At which pressure does the minimum direct gap of AuBiCl4 (Cmmm) reach 1.13 eV, within 0.01 eV? Calculations with PBE+D3(BJ) in Quantum ESPRESSO are used to find out. For this, the options are 0, 1.5, 3 and 6 GPa, with nothing outside that list.

First up is 0 GPa, giving 0.90 eV. Run one used an extreme setting, and its value was too low. That leaves settings on one side only, and 3 GPa comes next, giving 1.07 eV.

Still not far enough, although the direction was right. At 6 GPa, the result is 1.13 eV. This is close enough to 1.13 eV, and the search ends.